### Setting the biaxial strain in the (001) plane to reach a chosen mean nearest-neighbour distance in YSe (rock salt)

This section looks at the mean nearest-neighbour distance of YSe (rock salt). We look for the biaxial strain in the (001) plane where it equals 2.8157 Å, within 0.0040 Å. All runs use PBEsol in VASP 6.6.1. Only the following settings are possible for the runs: -3, -2, -1 and 0 %.

The first run is at −2 %. It gives 2.7888 Å. The result was too low, so the setting had to change. From physics, stretching a crystal usually moves its atoms apart. This points to 0 %, which gave 2.8457 Å. The last two runs give a linear estimate of about −1.1 %. The nearest available setting is −1 %. It gives 2.8173 Å. This is within the tolerance of the target, so the search ends.